The band gap of WMoSe4 (P-6m2) should come to 1.1 eV, give or take 0.1 eV. We vary the biaxial strain in the (0001) plane and compute the band gap with GFN1-xTB in tblite 0.8.0. The search is limited to 0, +1.5, +3 and +4.5 %. Runs at other settings are not possible.

We start at +4.5 %. The result is 0.4 eV. The first run used an end setting and gave a value that was too low. Only settings on one side remain. The next is +1.5 %, which gives 0.9 eV. A linear estimate from the last two runs points to about +0.3 %. We run the nearest setting, 0 %, and get 1.1 eV. This lies within the tolerance of the target. The search took three runs.

Below is the full list of runs, in the order they were made.

```
strain (%),band gap (eV)
4.5,0.4
1.5,0.9
0,1.1
```